**The strain along the line at right angles to a shortest lattice vector under uniaxial stress at which Ge2TeSe (single layer) reaches a target minimum direct gap**

For Ge2TeSe (single layer), we search for the strain along the line at right angles to a shortest lattice vector under uniaxial stress that brings the minimum direct gap to 0.79 eV. A result within 0.01 eV counts as a match. The method is r2SCAN+rVV10, and the program is VASP 6.6.1. The runs are limited to -2, -1, 0, +1 and +2 %.

The first result, at 0 %, is 0.81 eV.

This is above the target. We cannot yet tell which way to move. A second run at +1 % gives 0.84 eV.

We draw a straight line through the last two results. It meets the target at about −0.7 %. So we run at −1 %, the closest available setting, and get 0.79 eV.

This is within the tolerance of the target, so the search ends.